This entry tracks a search over biaxial strain in the (010) plane for AlGaIn2As2P2 (Pm). The target is a mean nearest-neighbour distance of 2.46 Å within 0.01 Å, and each run uses SevenNet-0 in SevenNet 0.13.0. We can run at 0, +1.2, +2.4 and +3.6 %, with nothing in between.

A first run is made at +1.2 % and gives 2.48 Å.
Because stretching a crystal usually moves its atoms apart, a value that is too high means stepping toward 0 %. Result: 2.46 Å.
Close enough to 2.46 Å. Done after two runs.